Calculations with r2SCAN in VASP 6.6.1 were run on one candidate at a time to find which of 14 crystals of space group P4/mmm had a density of 5.96 g/cm³, within 0.20 g/cm³.

For each candidate, the mean atomic mass was known beforehand:

```
candidate  mean atomic mass (u)
Sr2HfSnO6                 56.84
Al2Ir                     82.06
Cd2SO                     68.22
Cd2TeSe                  107.85
InAg                     111.34
CsCaIBr2                  91.94
GaCuS2                    49.35
TaPtSi2                  108.05
ZnNiAg2                   84.95
RbN3                      31.87
KNb4O5F                   46.34
ZrHfPb2O6                 78.01
CaSc2HfO6                 40.45
Al3NiCu2                  44.46
```

Candidates were picked using a trend seen in earlier results for crystals of space group P4/mmm, where those with a higher mean atomic mass mostly showed a higher density.

Starting with ZrHfPb2O6, the result was 9.19 g/cm³. The value was too high. The search moved to a lower mean atomic mass with Al3NiCu2 (44.46 u), which gave 5.92 g/cm³. This crystal was accepted as the one sought, which ended the search.